Goal: find which of 10 crystals that contain aluminium has a mean nearest-neighbour distance of 2.50 Å, within 0.02 Å. Candidates are calculated one at a time with PET-OMAD-S+D3(BJ) in UPET.

The mean atomic mass is available for all candidates:

```json
[
  {"candidate": "Sc2AlInN4", "structure": "P3m1", "mean atomic mass (u)": 36.0},
  {"candidate": "Al3InSb2As2", "structure": "C2", "mean atomic mass (u)": 73.6},
  {"candidate": "Al4Ga3As6N", "structure": "R3m", "mean atomic mass (u)": 55.8},
  {"candidate": "Al2InSb2As", "structure": "I-4m2", "mean atomic mass (u)": 81.2},
  {"candidate": "AlP", "structure": "wurtzite", "mean atomic mass (u)": 29.0},
  {"candidate": "Al3SbAsP", "structure": "Cm", "mean atomic mass (u)": 51.4},
  {"candidate": "Ti4AlN3", "structure": "P6_3/mmc", "mean atomic mass (u)": 32.6},
  {"candidate": "AlGaIn2N4", "structure": "R3m", "mean atomic mass (u)": 47.8},
  {"candidate": "GaAlN2", "structure": "P-4m2", "mean atomic mass (u)": 31.2},
  {"candidate": "Sc2AlGaB2N6", "structure": "Cm", "mean atomic mass (u)": 24.4}
]
```

For crystals that contain aluminium, earlier results link a higher mean atomic mass mostly to a larger mean nearest-neighbour distance. The next candidate is chosen accordingly. Sc2AlInN4 comes first and gives 2.01 Å. This is too low, so next is a crystal with a higher mean atomic mass: Al3InSb2As2, with 73.6 u. It gives 2.51 Å. With the target, 2.50 Å, met, this is the crystal sought. The search ends after two runs.